For AlBAs2 (R3m), we vary the biaxial strain in the (0001) plane until the phonon-limited hole mobility at 300 K in the strained plane matches 963.28 cm²/(V s) within 5.00 cm²/(V s). All runs use PBEsol in Quantum ESPRESSO. The mobility also draws on other calculations: HSE06 bands from VASP, and GGA electron–phonon couplings from Quantum ESPRESSO. The available settings are limited to -2.25, -1.5, -0.75 and 0 %.

A first run at 0 % gives a value of 856.84 cm²/(V s). The result at the extreme setting lies below the target, which leaves settings on a single side. Of these, -1.5 % is the next to run, and it returns 939.06 cm²/(V s). A linear estimate from the last two runs places the target near -1.94 %. We run the closest available setting, -2.25 %, and obtain 961.57 cm²/(V s). The result meets the target of 963.28 cm²/(V s) within the tolerance, so the search stops after three runs.